Matching a target minimum direct gap within crystals of space group Pna2_1

I search 10 crystals of space group Pna2_1 for a minimum direct gap of 6.58 eV, within 0.20 eV, calculating each candidate in turn with r2SCAN in the unnamed code.

For every candidate, the mean atomic mass is known in advance and given below.

| candidate | mean atomic mass (u) |
|---|---|
| NbSbO4 | 46 |
| CdHgS2 | 94 |
| MgGeAs2 | 62 |
| NaInS2 | 50 |
| MgGeN2 | 31 |
| SiO2 | 20 |
| MgSiN2 | 20 |
| MgGeSb2 | 85 |
| MgGeP2 | 40 |
| LiInS2 | 46 |

In earlier results for crystals of space group Pna2_1, the minimum direct gap mostly went down when the mean atomic mass went up. This guides the search. For LiInS2, the first candidate, the minimum direct gap comes out as 2.76 eV. That is too low, so I take a crystal with a lower mean atomic mass next: SiO2, whose mean atomic mass is 20 u. It gives 6.46 eV. That matches the target of 6.58 eV within the tolerance, and I stop after two runs.